I look among 14 crystals that contain hafnium for one with a bulk modulus of 131.29 GPa, within 5.00 GPa. Each candidate is calculated separately with SevenNet-l3i5 in SevenNet.

For each candidate, the volume per atom is known from earlier work, and I collect the values in the following table.

\begin{tabular}{lr}
\hline
candidate & volume per atom (Å³) \\
\hline
HfGeO4 (I4\_1md) & 11.29 \\
ZrHf2SnS8 (R3m) & 21.07 \\
Hf2TiN2O (I4/mmm) & 11.09 \\
ZrHfGeSnO8 (Pm) & 12.10 \\
SrHfO3 (cubic perovskite) & 14.20 \\
Hf2SN2 (P6\_3/mmc) & 14.32 \\
Hf5SiN8 (R-3m) & 12.45 \\
ZrHfVRe3 (P6\_3mc) & 17.30 \\
Hf5SN5O (Cm) & 13.15 \\
ZrHf4O10 (C2/m) & 11.00 \\
Zr3Hf3O2 (P321) & 17.93 \\
HfTiCrN3 (P3m1) & 10.02 \\
HfMo2N3 (P-6m2) & 10.65 \\
BaSrHf2O6 (Cmmm) & 14.49 \\
\hline
\end{tabular}

To pick candidates, I rely on what earlier results show for crystals that contain hafnium: those with a larger volume per atom mostly have a lower bulk modulus.

For SrHfO3, the first candidate, I get a bulk modulus of 164.36 GPa. Too high. The next candidate should have a larger volume per atom, so I pick ZrHfVRe3 (17.30 Å³), which gives 233.28 GPa. This does not follow the rule of thumb: the result for ZrHfVRe3 is further from the target. So volume per atom is not everything, and the search goes on. Since the value is too high, I move to ZrHf2SnS8, whose volume per atom is larger at 21.07 Å³. The result is 63.31 GPa. Too low. The next candidate should have a smaller volume per atom, so I pick Zr3Hf3O2 (17.93 Å³), which gives 128.25 GPa. With this result I have found the crystal I was looking for.